To pin down the biaxial strain in the (001) plane at which SiGeO4 (P2/c) had a minimum direct gap of 4.40 eV, within 0.02 eV, a series of HSE06@PBE runs was made in GPAW. Before these calculations, the crystal structures had been relaxed with PBE. Only a fixed set of settings was available for the simulations: -1, 0, +1 and +2 %.

At 0 %, the starting point, the result was 4.74 eV. The first value was too high. Without knowing which way to move, we ran a second calculation at +1 %, which gave 4.57 eV. According to a linear estimate from the last two points, the target lay at about +2.0 %. The run at +2 %, the nearest setting, gave 4.41 eV. That settled it. The result lay within the tolerance, and three runs had been enough.